Candidates: 13 crystals of two elements. Target: a volume per atom of 18.574 Å³, within 0.700 Å³. Method rVV10, code unnamed, one candidate per run. The following table gives the known mean atomic mass of every candidate.

| candidate | mean atomic mass (u) |
|---|---|
| Ge2Te (P2_1/m) | 91.0 |
| MoTe2 (Pa-3) | 117.0 |
| MoS2 (R3m) | 53.4 |
| Bi8Se9 (R-3m) | 140.2 |
| ReTe2 (CdI2 type) | 147.1 |
| TaC (P3m1) | 96.5 |
| HgO (Pnma) | 108.3 |
| VS2 (P6_3/mmc) | 38.4 |
| CuTe (Pmmn) | 95.6 |
| SnO (Pmn2_1) | 67.4 |
| MoO3 (P2_1/c) | 36.0 |
| PbSe (C2/m) | 143.1 |
| P2Te3 (C2/m) | 88.9 |

Trend from earlier results, limited to crystals of two elements: higher mean atomic mass, mostly larger volume per atom. Candidates are picked accordingly. The search starts with CuTe, which gives 23.739 Å³. The value is above the target, so SnO comes next. Its mean atomic mass, 67.4 u, is lower, and its result is 19.702 Å³. Linear estimate: mean atomic mass about 59.5 u. Nearest remaining candidate: MoS2, at 53.4 u. Result: 18.459 Å³. It matches the target of 18.574 Å³. Search complete after three runs.